What pressure gives GeSn2N4 (I-42d) a lattice parameter c of 6.69 Å, within 0.03 Å? PBE calculations in VASP provide the answer. Calculations are available only at 0, 4, 8 and 16 GPa.

The first run, at 16 GPa, gives 6.56 Å. 4 GPa comes next and gives 6.78 Å. It was chosen because the value so far is too low and pressure usually shortens the lattice parameters.

By a straight line through the last two points the target lies at about 8.9 GPa. The run at 8 GPa, nearest to it, gives 6.67 Å. That lies close enough to the target of 6.69 Å, and the search stops here.